Finding a crystal among crystals that contain cobalt that has the wanted density

The aim is to find, among 10 crystals that contain cobalt, one with a density of 10.43 g/cm³, within 0.02 g/cm³. We calculate the density for one candidate at a time with MEAM in LAMMPS.

The table below gives the known mean atomic mass of each candidate.

| candidate | structure | mean atomic mass (u) |
|---|---|---|
| Mn2Fe3Co3 | Pmmm | 56.8 |
| MnFeCo3Ni3 | P4mm | 58.0 |
| MnFeCo2 | Imm2 | 57.2 |
| CoPd | WC type | 82.7 |
| MnCo7 | Cmm2 | 58.4 |
| MnFe4Co3 | Pm | 56.9 |
| Al7Co2Ni5 | P2/m | 42.9 |
| MnFeCo2 | Cmm2 | 57.2 |
| FeCoNi6 | Pmm2 | 58.4 |
| MnFe2CoNi8 | C2/m | 57.9 |

Earlier results for crystals that contain cobalt show that those with a higher mean atomic mass mostly have a higher density. This helps decide which candidate to try next.

Starting with Al7Co2Ni5, we get 5.97 g/cm³.

The result is below the target, so the next candidate should have a higher mean atomic mass. MnCo7, with 58.4 u, comes out at 8.74 g/cm³.

Since that is too low, we pick CoPd, whose mean atomic mass is higher at 82.7 u. Its result is 10.43 g/cm³.

So this is the crystal we were looking for.